So, for CdSe (wurtzite), we're looking for the biaxial strain in the (0001) plane where the in-plane stress comes out at 0.88 GPa, within 0.20 GPa. Each run is an r2SCAN calculation in VASP. Our options for the calculation are -2.4, -1.2, +1.2 and +2.4 %. Any answer has to be one of these.

First we try −1.2 %, which gives −1.01 GPa. Here is the reasoning. The value is too low, and more stretching needs more tensile stress. Following that, we pick +2.4 % and get 1.90 GPa. A linear estimate from the last two runs points to about +1.1 %. Taking the nearest available setting, +1.2 %, we get 0.98 GPa. Here the result is inside the tolerance, and the search is done after three runs.